**A target density of states near the Fermi level among crystals of space group Amm2 that contain oxygen**

This search asks which of 10 crystals of space group Amm2 that contain oxygen has a density of states near the Fermi level of 0.607 states/eV per atom, within 0.020 states/eV per atom. We calculate the density of states near the Fermi level with LDA in SIESTA 5.4.2, one candidate at a time. The table below shows the volume per atom of each candidate, as found in earlier calculations.

```
candidate	volume per atom (Å³)
CdSn3O4	16.64
VWO5	12.08
CuSn3O4	16.36
IrMoO5	12.64
IrWO5	12.70
WMoO5	12.87
BaSrRu2O6	12.18
SrRu2PbO6	11.81
SrCaRu2O6	11.13
TiWO5	12.65
```

The search draws on a trend from earlier results: crystals of space group Amm2 that contain oxygen with a larger volume per atom mostly have a lower density of states near the Fermi level.

We start with TiWO5, whose density of states near the Fermi level comes out as 0.093 states/eV per atom. Since the value is too low, we move to a smaller volume per atom and calculate SrCaRu2O6 (11.13 Å³), which yields 0.678 states/eV per atom. From a straight line through the last two points, the target lies at a volume per atom near 11.31 Å³. The nearest remaining crystal, SrRu2PbO6 at 11.81 Å³, returns 0.596 states/eV per atom. The result falls within the tolerance of the target, so this crystal is the one sought, found after three runs.